This protocol describes a search for the biaxial strain in the (001) plane at which the density of V2W2CN3 (Pmm2) equals 11.075 g/cm³ within 0.020 g/cm³. All runs use optB88-vdW in VASP. No settings other than -1, 0, +1 and +2 % can be used for a run.

The starting point is 0 %, with a result of 11.234 g/cm³.

Known from physics: stretching a crystal usually lowers its density. With the current value too high, the search moves to +1 % and obtains 11.075 g/cm³.

Since this value is within the tolerance, we stop here, after two runs.